### Screening the band gap of crystals that contain gallium

Among 11 crystals that contain gallium, we seek one whose band gap is 0.6 eV within 0.1 eV, calculating candidates one by one with vdW-DF-C09 in SIESTA 5.4.2. The crystal structures had been relaxed beforehand with PBEsol.

Known values of mean atomic mass for the candidates are as follows.

```json
[
  {"candidate": "GaAlP2 (R3m)", "mean atomic mass (u)": 40},
  {"candidate": "GaIn2As3 (Cmcm)", "mean atomic mass (u)": 87},
  {"candidate": "YGaN2 (I-42d)", "mean atomic mass (u)": 47},
  {"candidate": "TaGaPb2N4 (P4mm)", "mean atomic mass (u)": 90},
  {"candidate": "Al2Ga4SbP5 (Cm)", "mean atomic mass (u)": 51},
  {"candidate": "GaInO3 (Cm)", "mean atomic mass (u)": 47},
  {"candidate": "GaP (zinc blende)", "mean atomic mass (u)": 50},
  {"candidate": "GaIn2As3 (Cc)", "mean atomic mass (u)": 87},
  {"candidate": "LiGaCuAu (F-43m)", "mean atomic mass (u)": 84},
  {"candidate": "Y2Ga3Sb5 (Imm2)", "mean atomic mass (u)": 100},
  {"candidate": "Al2GaF9 (P4/mmm)", "mean atomic mass (u)": 25}
]
```

The choice is guided by earlier results for crystals that contain gallium: in these, a higher mean atomic mass mostly comes with a smaller band gap.

The first candidate is GaIn2As3 (Cmcm), with a band gap of 0.0 eV. Since the result falls short of the target, the next choice is Al2Ga4SbP5, whose mean atomic mass of 51 u is lower. It yields 0.6 eV. This is the crystal sought, and the search ends.